Which of 10 crystals with the antifluorite structure reaches a minimum optical phonon frequency of 146.2 cm⁻¹, within 7.0 cm⁻¹, is settled by calculation. With LDA in SIESTA, the candidates are treated one at a time.

For each candidate, the volume per atom is already known from previous calculations, and the table below gathers them.

\begin{tabular}{lr}
\hline
candidate & volume per atom (Å³) \\
\hline
Mg2Pd & 19.8 \\
Al2Cu & 15.4 \\
Li2O & 7.7 \\
Co2P & 10.8 \\
Pt2Si & 15.0 \\
Pd2Si & 14.7 \\
In2Cd & 25.5 \\
Cd2Pt & 20.5 \\
Al2Pt & 16.9 \\
Ni2Si & 11.7 \\
\hline
\end{tabular}

The choice is guided by what earlier results show for crystals with the antifluorite structure: a larger volume per atom usually comes with a lower minimum optical phonon frequency. We begin with Ni2Si and obtain 260.4 cm⁻¹. Since the value is too high, the next candidate is Al2Pt, with a larger volume per atom of 16.9 Å³. Its result is 244.9 cm⁻¹. This is too high, so the next candidate should have a larger volume per atom: Cd2Pt, with a volume per atom of 20.5 Å³. It gives 142.8 cm⁻¹. The result meets the target of 146.2 cm⁻¹ within the tolerance, and this crystal is the one sought.